The aim was to find the strain along [0001] under uniaxial stress at which the uniaxial stress of Zr3Si3N8 (R3) reached 2.3 GPa, within 0.2 GPa. This was determined by calculations with MACE-MPA-0+D3(BJ) in MACE. The available settings were limited to -1, -0.5, +0.5 and +1 %, and no runs were made at other values.

The search began at -1 %, where the calculation gave -2.3 GPa.

The result up to this point was too low. Because more stretching needs more tensile stress, the setting was changed to +0.5 %. This gave 1.1 GPa.

A straight line through the last two runs reached the target at about +1.03 %. The nearest available setting, +1 %, gave 2.3 GPa.

This lay within the tolerance, and no further settings were tried.

The table below gives every run described above, in the order of execution.

\begin{tabular}{lr}
\hline
strain (\%) & uniaxial stress (GPa) \\
\hline
-1 & -2.3 \\
0.5 & 1.1 \\
1 & 2.3 \\
\hline
\end{tabular}